# The volume per atom as a criterion for choosing among crystals of 5 elements

We seek, among 8 crystals of 5 elements, a crystal whose volume per atom is 15.3 Å³, to within 0.6 Å³. Candidates are calculated one after another with MACE-MPA-0 in MACE.

We know the mean atomic mass of all candidates beforehand. It is given in the table.

| candidate | structure | mean atomic mass (u) |
|---|---|---|
| Mg2ZnHgTe3Se | Aem2 | 97 |
| La4MnFeRu2Si4 | I-42m | 82 |
| SrTiSnPbO6 | P4/mmm | 56 |
| YSc2Ga4InN8 | I-4m2 | 43 |
| CdCu2SiTe3Se | Cm | 91 |
| ZrTiSiSnO8 | P-1 | 34 |
| ZrHfTiSiO8 | I-4m2 | 39 |
| Al2Ga3InSb3N3 | P31m | 65 |

Earlier results for crystals of 5 elements show that those with a higher mean atomic mass mostly have a larger volume per atom. This trend guides the choice of the next candidate. A first calculation for La4MnFeRu2Si4 gives a volume per atom of 21.1 Å³. This is too high, so a crystal with a lower mean atomic mass comes next. It is SrTiSnPbO6, with a mean atomic mass of 56 u, and it gives 13.2 Å³. By a linear estimate from the last two results, the target corresponds to a mean atomic mass near 63 u. The closest remaining candidate is Al2Ga3InSb3N3 (65 u), which yields 20.1 Å³. After three runs, the search has not found the wanted crystal. The results and the guiding rule place its mean atomic mass between 56 u and 65 u, with 15.3 Å³ as the aim. No untried candidate falls in this interval. The nearest value came from SrTiSnPbO6, with 13.2 Å³.